Here we search among crystals. There are 8 point defects in crystals that contain mercury to choose from. We want a defect formation energy of 0.47 eV (within 0.10 eV). Each calculation uses SIESTA 5.4.2 with PBEsol and covers one candidate.

From earlier calculations, we have the following values of maximum shift of a host atom.

| candidate | crystal structure | defect | max. shift of a host atom (Å) |
|---|---|---|---|
| Cd2HgSeS2 | P3m1 | Hg-on-Cd antisite (next to 3 S and 1 Se), cell of 24 atoms | 0.04 |
| Zn5HgSe6 | Pm | Se vacancy (site 3 of 6), cell of 23 atoms | 0.95 |
| MgHgSe2 | Cm | Mg vacancy, +2% biaxial strain in the (10-10) plane, cell of 35 atoms | 0.40 |
| Cd5HgS6 | P3m1 | Hg-on-Cd antisite (site 4 of 5), cell of 36 atoms | 0.02 |
| MgZnHgTe3 | P3m1 | Mg-on-Zn antisite, cell of 24 atoms | 0.13 |
| ZnHgSe2 | P3m1 | Zn vacancy (site 3 of 3), cell of 35 atoms | 0.22 |
| ZnHg3Se2S2 | Pmm2 | Se vacancy, cell of 31 atoms | 0.86 |
| ZnCdHgS3 | P3m1 | Hg-on-Zn antisite, +2% biaxial strain in the (0001) plane, cell of 24 atoms | 0.15 |

We can use a trend seen in point defects in crystals that contain mercury. Those with a larger maximum shift of a host atom mostly have a higher defect formation energy.

Our first calculation is for the Mg vacancy in MgHgSe2. It gives 4.55 eV.

Above the target, so the next candidate should have a smaller maximum shift of a host atom. The Hg-on-Cd antisite in Cd5HgS6, at 0.02 Å, gives 0.54 eV.

That is our crystal. In total we made two runs.